Which shear strain between [001] and [110] gives RuSi (CsCl type) a mean nearest-neighbour distance of 2.5112 Å, within 0.0020 Å? We address this with r2SCAN calculations in VASP 6.6.1. Calculations are available only at 0, +1.2, +2.4 and +3.6 %.

Our first run uses 0 % and returns 2.5244 Å. Starting from the end of the range gives a value that exceeds the target. All remaining settings lie on one side. The next choice is +2.4 %, giving 2.4959 Å. We draw a straight line through the last two results. It reaches the target at about +1.1 %. At +1.2 %, the nearest option, we obtain 2.5101 Å. This agrees with the target within the tolerance, and the search ends.